The aim is to find the pressure at which TiO2 (Pnma) has a density of 4.2 g/cm³, within 0.1 g/cm³. The density is calculated with r2SCAN+rVV10 in the unnamed code. Runs are possible only at the following settings: 0, 5, 10 and 20 GPa.

At 0 GPa, the first calculation yields 4.0 g/cm³. The current value is too low. Since pressure raises the density, the next run moves to 10 GPa, which gives 4.4 g/cm³. Fitting a straight line to the last two results puts the target near 5.0 GPa. The run is made at 5 GPa, the nearest available setting, and gives 4.2 g/cm³. The result matches 4.2 g/cm³ within the tolerance. The search ends here.